**Finding the shear strain between [001] and [100] that gives Fe3CoNi5Pt3 (Pmmm) the wanted mean nearest-neighbour distance**

The task here is to find the shear strain between [001] and [100] at which Fe3CoNi5Pt3 (Pmmm) has a mean nearest-neighbour distance of 2.4896 Å, allowing 0.0010 Å either way. The calculations use PBEsol in the unnamed code. The settings at which I am able to carry out runs are 0, +0.75, +1.5 and +2.25 %.

My first run is at 0 %. The result is 2.5121 Å. My first run used a setting at the end of the range, and its value came out too high. Only settings on one side remain, so I try +0.75 % next, which gives 2.5046 Å. The linear estimate from the last two runs puts the target at about +2.25 %. The nearest setting I can use is +2.25 %, and there I get 2.4895 Å. This is within the tolerance, so the search ends here.